At what pressure does the lattice parameter b of NaLaHf2O6 (Amm2) reach 5.70 Å, to within 0.01 Å? This is answered with a series of MACE-MPA-0 calculations in MACE. The workflow supports runs at the following settings only: 0, 2, 4 and 6 GPa.

We start at 0 GPa, which gives 5.77 Å. At this point the result is too high. It is known that pressure usually shortens the lattice parameters, so the search moves to 2 GPa, obtaining 5.75 Å. Drawing a straight line through the two most recent points suggests about 7.0 GPa. The closest setting that can be used is 6 GPa, yielding 5.70 Å. With this value inside the tolerance, the workflow finishes.